Searching crystals of space group R3 for a target minimum direct gap

Using vdW-DF-cx in SIESTA 5.4.2, we calculate the minimum direct gap of 15 crystals of space group R3 one after the other until one of them comes within 0.100 eV of 0.981 eV.

The table below gives the volume per atom for each candidate, taken from earlier calculations.

| candidate | volume per atom (Å³) |
|---|---|
| In6AsP5 | 26.6 |
| Sc2GaInSe6 | 24.1 |
| Li2WSnO6 | 10.7 |
| MgCdGeSnO6 | 11.4 |
| Ag3SBr | 21.9 |
| Li2TiWO6 | 10.1 |
| Sc2GaInO6 | 11.6 |
| GaIn3S6 | 21.6 |
| GaIn3O6 | 12.2 |
| Ag3SI | 23.0 |
| Li2ZrWO6 | 10.9 |
| Ga6AsP5 | 21.3 |
| Sc2Br3Cl3 | 26.5 |
| Li2TaSbO6 | 10.7 |
| Sc2GaInS6 | 20.7 |

In crystals of space group R3, as earlier results show, the minimum direct gap mostly decreases as the volume per atom becomes larger. This served as our guide in the search.

Our first candidate, Sc2GaInS6, gives a minimum direct gap of 1.672 eV. Since the value is too high, the next choice is Sc2GaInSe6, with a larger volume per atom of 24.1 Å³. Its result is 1.059 eV. This crystal therefore meets the requirement, which completes the search after two runs.